This section describes a search among 13 crystals that contain silicon for a density of 12.471 g/cm³, allowing 0.300 g/cm³. Candidates are calculated one at a time with LDA in SIESTA 5.4.2. The table below gives the mean atomic mass of each candidate, which is known beforehand.

| candidate | structure | mean atomic mass (u) |
|---|---|---|
| HfFeNiSi2 | Cccm | 69.84 |
| WSi | Cmmm | 105.96 |
| MgSiSe3 | R-3 | 57.86 |
| NbMo3SiC3 | Immm | 55.61 |
| Si2Ge9C5 | Pm | 48.12 |
| TiSi | CsCl type | 37.98 |
| Si8GeC7 | P3m1 | 23.84 |
| NiPt3Si4 | Pm | 94.53 |
| Zr3Si3N8 | R-3m | 33.57 |
| SnSiO4 | F-43m | 35.13 |
| TaSi | Cmmm | 104.52 |
| Co2Ni2PtSi10 | R3m | 47.41 |
| Co2PtSi6 | Immm | 53.50 |

Earlier results for crystals that contain silicon show that those with a higher mean atomic mass mostly have a higher density. We use this to guide the choice among the candidates. For MgSiSe3, the first candidate, the calculation yields 4.586 g/cm³. Too low. Following the rule of thumb, we move to a higher mean atomic mass and calculate TaSi (104.52 u), which gives 11.512 g/cm³. We are below the target, so a crystal with a higher mean atomic mass comes next. For WSi, with 105.96 u, the value is 12.532 g/cm³. This crystal therefore meets the target of 12.471 g/cm³ within the tolerance, and the search ends after three runs.